The shear modulus of 11 crystals that contain oxygen is to be calculated with CHGNet 0.3.0 in the chgnet package, one candidate at a time, until one meets 69.71 GPa within 3.00 GPa. The table below gives the volume per atom of each candidate, taken from earlier calculations.

```
candidate           volume per atom (Å³)
CrReO6 (P4/mmm)                    13.20
Mg3NiO4 (Pm-3m)                     9.52
MgCoO2 (P3m1)                      12.26
GeO2 (P4_12_12)                    15.18
Ca2Fe2BrClO4 (Cm)                  17.45
MgCd2O3 (P3m1)                     15.52
CaFeBrO2 (C2/m)                    17.93
TiZnNi3SiO8 (R3m)                  10.30
Al2MoO6 (P4_2/mnm)                  9.96
Ba2VFeO6 (P4/mmm)                  13.13
MgCdO2 (P4/mmm)                    11.99
```

For crystals that contain oxygen, earlier results indicate that the shear modulus is mostly lower where the volume per atom is larger, and the search made use of this.

Starting with MgCoO2, the calculated shear modulus is 28.70 GPa. To raise the result, we choose a crystal with a smaller volume per atom, Mg3NiO4 at 9.52 Å³, which gives 69.18 GPa. The search thus ends with this crystal as the one that was sought.